Which pressure gives BaLa2TiO6 (R32) the wanted volume per atom

The aim is to find the pressure at which BaLa2TiO6 (R32) has a volume per atom of 16.525 Å³, to within 0.100 Å³. Calculations use r2SCAN in the unnamed plane-wave code. Calculations can be done at 0, 2, 4 and 8 GPa only, which sets the resolution of the answer.

At 0 GPa, the first result is 17.828 Å³. So far the result is too high. It is known that pressure lowers the volume per atom. This points to 4 GPa as the next setting, which yields 16.914 Å³. The value moved toward the target without reaching it. At 8 GPa, further on, the result is 16.196 Å³. Neither 4 GPa nor 8 GPa meets the tolerance, although the target of 16.525 Å³ lies between their results and the two settings are neighbours. The closest result is 16.196 Å³, from 8 GPa. Drawing a straight line between both results gives about 6.2 GPa for the target.